Our goal is a mean nearest-neighbour distance of 2.424 Å for WMoS4 (single layer), within 0.001 Å, and the setting we can change is the biaxial strain in its plane. We find it by running PBE calculations in GPAW 26.7.0. Before we look for an answer, keep in mind that calculations can only be run at a fixed set of settings, namely -1.5, -0.75, 0, +0.75 and +1.5 %.

To start, we run the calculation at −0.75 %. It gives 2.409 Å. At this point the result is too low. Here a basic fact helps us: stretching a crystal usually moves its atoms apart. Following it, we choose +0.75 % for the next run and obtain 2.419 Å.

If we draw a straight line through the last two results, it meets the target at roughly +1.50 %. We take the closest available setting, +1.5 %, and get 2.424 Å. This is within the tolerance, so we stop. In total the search needed three runs.